Our target is a volume per atom of 14.229 Å³ for Al2Cu (P-3m1), with a tolerance of 0.040 Å³. The setting we vary is the biaxial strain in the (0001) plane, and each run uses WC in GPAW. In this workflow the setting can take the values -2, -1, 0, +1 and +2 % and nothing in between.

We start at 0 % and obtain 14.445 Å³.

The current value is too high. Since stretching a crystal usually gives it more volume, the next setting has to lie on the side that corrects this, which is -1 %. It gives 14.235 Å³. This meets the target within the tolerance, and the search is complete after two runs.